For GeO2 (rutile), which thickness of a film with (001) faces gives an ionisation energy of 6.95 eV, within 0.03 eV? We answer this with calculations in GPAW 26.7.0, using PBE. A run may be requested at 5.8, 7.3, 8.7 and 10.2 Å, but not at any other setting.

The search starts at 7.3 Å. The result there is 7.03 eV. This is above the target. With only one result, the direction is not yet known, so a second run at 10.2 Å is needed. It yields 6.94 eV. This is within the tolerance of the target, and the search is complete.